### Selection by band gap among crystals that contain sulfur

Among 11 crystals that contain sulfur, the one with a band gap of 1.750 eV, within 0.080 eV, is sought. Candidates are calculated one after another with PBE0, using VASP 6.6.1. The crystal structures were relaxed beforehand with PBEsol, a different method from the one used for these values.

The table below lists each candidate together with its mean atomic mass, which is already known.

| candidate | structure | mean atomic mass (u) |
|---|---|---|
| Cd6Te3Se2S | P3m1 | 104 |
| K2S | antifluorite | 37 |
| Zn6Te3Se2S | P3m1 | 80 |
| TaCu3S4 | P-43m | 62 |
| Cd3Se2S | I-4m2 | 88 |
| LiAgS2 | Pnnm | 45 |
| Al2CS | P3m1 | 25 |
| CdZnS2 | P-4m2 | 60 |
| Cd4TeSe2S | P3m1 | 96 |
| Sn4Se7S | P1 | 88 |
| GaInCu2S4 | I-4 | 55 |

Among crystals that contain sulfur, earlier calculations indicate that those with a higher mean atomic mass generally have a smaller band gap, and the selection was made on this basis.

Sn4Se7S is calculated first and gives 2.749 eV. This result is too high, so a crystal with a higher mean atomic mass is taken next: Cd6Te3Se2S, with 104 u. It gives 1.717 eV. This crystal is therefore the one sought.